## Finding the biaxial strain in the (001) plane that gives PbTiO3 (I4/m) a target volume per atom

Using PBE in CP2K, I searched for the biaxial strain in the (001) plane that gives PbTiO3 (I4/m) a volume per atom of 15.81 Å³, within 0.03 Å³. My calculations cover 0, +0.75, +1.5 and +2.25 % and nothing else.

Starting at 0 %, I get 15.32 Å³. The value so far is too low. Since stretching a crystal usually gives it more volume, I moved to +0.75 %, which gave 15.49 Å³. A linear estimate from the last two runs puts the target near +2.16 %, so I run at +2.25 %, the closest available setting. It gives 15.82 Å³. That is close enough to the target of 15.81 Å³, and the search ends here.

I collect the runs from this section in the following table, in chronological order.

```
strain (%)  volume per atom (Å³)
0                          15.32
0.75                       15.49
2.25                       15.82
```